Target: a lattice parameter a of 4.0418 Å for ZrTi2Pb3O9 (P4/mmm), within 0.0040 Å. The setting varied is pressure, and the lattice parameter a is calculated with SevenNet-0 using SevenNet 0.13.0. Runs are available only at 0, 1.5, 3 and 6 GPa.

The first run, at 6 GPa, gives 4.0290 Å. So far the value is too low, and pressure usually shortens the lattice parameters. On that basis 3 GPa is next. Outcome: 4.0515 Å. Since the results for 3 GPa and 6 GPa enclose the target of 4.0418 Å and both lie outside the tolerance, no available setting works. Of the two, 3 GPa is closer, giving 4.0515 Å. A straight line between them meets the target near 4.3 GPa.